# Matching a wanted effective hole mass within crystals of space group C2/m

Which of these 12 crystals of space group C2/m has an effective hole mass of 1.6 mₑ, within 0.1 mₑ? We calculate the effective hole mass one candidate at a time with PBE in SIESTA. We used structures already relaxed with PBEsol and did not relax them again. We already have the band gap for all candidates from earlier calculations. Here they are.

```json
[
  {"candidate": "Sc3InN4", "band gap (eV)": 0.961},
  {"candidate": "Sc9Al2InN12", "band gap (eV)": 0.458},
  {"candidate": "NaFeS2O8", "band gap (eV)": 0.769},
  {"candidate": "Sc2Al2InN5", "band gap (eV)": 1.757},
  {"candidate": "Sc5Al2N7", "band gap (eV)": 0.335},
  {"candidate": "YSc4InN6", "band gap (eV)": 0.763},
  {"candidate": "Sc3GaN4", "band gap (eV)": 0.561},
  {"candidate": "LaTaPb2O6", "band gap (eV)": 1.871},
  {"candidate": "Al4CdSnO8", "band gap (eV)": 0.604},
  {"candidate": "LiCrS2", "band gap (eV)": 1.002},
  {"candidate": "Ti3SiO8", "band gap (eV)": 1.444},
  {"candidate": "Sc9AlIn2N12", "band gap (eV)": 0.630}
]
```

The choice follows a trend seen for crystals of space group C2/m. Earlier results show that a larger band gap mostly comes with a larger effective hole mass. The first calculation, for Sc9AlIn2N12, gives an effective hole mass of 0.4 mₑ. Since that is too low, we choose Ti3SiO8, with a larger band gap of 1.444 eV, and obtain 2.2 mₑ. A linear estimate through the last two points suggests a band gap near 1.173 eV. LiCrS2, with 1.002 eV, is the nearest candidate left, and it gives 1.6 mₑ. That matches the target 1.6 mₑ within the tolerance, so this is the crystal we wanted.